### Crystals that contain barium with a target shear modulus: a computational search

We search 14 crystals that contain barium for a shear modulus of 96.7 GPa, allowing a tolerance of 3.0 GPa. Each candidate is treated individually with VASP 6.6.1 at the PBEsol level.

The formation energy of each candidate, known from earlier calculations, is listed below.

```
candidate,formation energy (eV/atom)
BaPbO3 (Imma),-1.80
Ba2VSbO6 (P4/mmm),-2.42
BaNi2AsP (I4mm),-0.76
BaAg2Se2 (I4/mmm),-0.88
BaSrPCl (P4/mmm),-1.61
BaGeO3 (Amm2),-2.19
Ba2FeTeO6 (Fm-3m),-2.00
KBa2BrO6 (Fm-3m),-1.51
BaSrAl8 (Cmmm),-0.23
BaLi2Se2 (I4/mmm),-1.57
BaMgSi (P4/nmm),-0.44
BaTiS3 (P3m1),-1.39
BaSrNbAlO6 (F-43m),-3.12
BaSrF4 (P4/nmm),-3.93
```

For crystals that contain barium, prior data suggest that the formation energy and the shear modulus move in opposite directions: a higher formation energy mostly coincides with a lower shear modulus. This relation is used to guide the search.

We begin with BaLi2Se2, for which the shear modulus comes out as 24.9 GPa. With the result too low, BaSrNbAlO6 is selected for its lower formation energy (-3.12 eV/atom). Its calculated value is 109.2 GPa. The value lies above the target. The next candidate, Ba2VSbO6, has a higher formation energy of -2.42 eV/atom and gives 96.9 GPa. This identifies the crystal sought, and no further candidates need to be examined.